# Determination of the pressure at which YSc3InN5 (Imm2) attains a target lattice parameter b

It was to be determined at which pressure the lattice parameter b of YSc3InN5 (Imm2) comes to 4.621 Å within 0.006 Å. Calculations were performed with MACE at the MACE-MPA-0 level. Only the settings 0, 5, 10 and 15 GPa can be used for the runs.

The starting point was 0 GPa, for which 4.668 Å was found.

A value that is too high has been obtained up to this point. Since pressure usually shortens the lattice parameters, the setting 5 GPa is selected next, and the result is 4.625 Å. The target of 4.621 Å is thus met within the tolerance, and the search is ended after two runs.